For Zr3TiO8 (Amm2), I want to know at which pressure the lattice parameter a equals 3.5410 Å to within 0.0030 Å. I run VASP 6.6.1 with r2SCAN at a series of settings to find out. I have set up calculations at 0, 4, 8 and 12 GPa only. Settings between these values are not possible.

I started at 8 GPa, which gives 3.5219 Å.
The value so far was too low. Since pressure usually shortens the lattice parameters, I moved to 4 GPa, on the side this points to, and obtained 3.5398 Å.
This meets the target within the tolerance, so I concluded the search after two runs.